### Search for the pressure at which AgW3 (P2/m) reaches a target volume per atom

This section describes a search for the pressure that brings the volume per atom of AgW3 (P2/m) to 16.55 Å³, with a tolerance of 0.02 Å³. All runs use EAM in LAMMPS. Runs are restricted to the settings 0, 2.5, 5 and 7.5 GPa.

The initial setting is 0 GPa, for which the calculation gives 16.73 Å³. The next setting is 5 GPa, since the value so far is too high and pressure lowers the volume per atom. The run with 5 GPa returns 16.40 Å³.

From a linear estimate based on the last two results, the target is expected near 2.7 GPa. The closest setting that can be used is 2.5 GPa, where 16.56 Å³ is obtained. The target is thereby met within the tolerance, so no further runs are made.